## Transverse speed of sound across crystals that contain phosphorus: a targeted search

With PET-OMat-S in UPET 0.3.1, 9 crystals that contain phosphorus are calculated one at a time until a transverse speed of sound within 0.1 km/s of 2.2 km/s is found. Values of mean nearest-neighbour distance from earlier calculations are given for all candidates in the table below.

\begin{tabular}{lrr}
\hline
candidate & structure & mean nearest-neighbour distance (Å) \\
\hline
CdCuGe2P4 & I-4 & 2.35 \\
Ga5AsP4 & R3m & 2.39 \\
In4SbAsP2 & P-4m2 & 2.65 \\
ZnGeSbP & I2\_12\_12\_1 & 2.47 \\
AlGaIn2As3P & Pmm2 & 2.50 \\
In2TlP3 & I-4m2 & 2.59 \\
WPO5 & P4/nmm & 1.66 \\
LiFePO4 & R-3 & 1.67 \\
NiAgP & Pnma & 2.43 \\
\hline
\end{tabular}

Among crystals that contain phosphorus, earlier calculations indicate that a larger mean nearest-neighbour distance usually goes with a lower transverse speed of sound, and the search is guided accordingly.

The first candidate is CdCuGe2P4, and its transverse speed of sound comes out at 2.6 km/s. The result exceeds the target. The next candidate therefore has a larger mean nearest-neighbour distance: In2TlP3 (2.59 Å), which gives 2.3 km/s. This is the crystal that was sought, and the search ends.